Determining the biaxial strain in the (001) plane needed for a given mean nearest-neighbour distance of Ti4MnFeO8 (F-43m)

Our question concerns Ti4MnFeO8 (F-43m): for which biaxial strain in the (001) plane is its mean nearest-neighbour distance equal to 2.0324 Å, within a tolerance of 0.0006 Å? We answer it by calculation, using SevenNet 0.13.0 with SevenNet-0. In the present case, a calculation can be run at -2, -1, 0, +1 and +2 % only.

We begin at 0 % and obtain 2.0304 Å. The value so far is too low. We know that stretching a crystal usually moves its atoms apart, so the next setting to try is +2 %. It gives 2.0359 Å.

A linear estimate from the last two runs places the target near +0.7 %. The closest setting we can use is +1 %, and there the result is 2.0327 Å. This lies within the tolerance, and we stop the search at this point.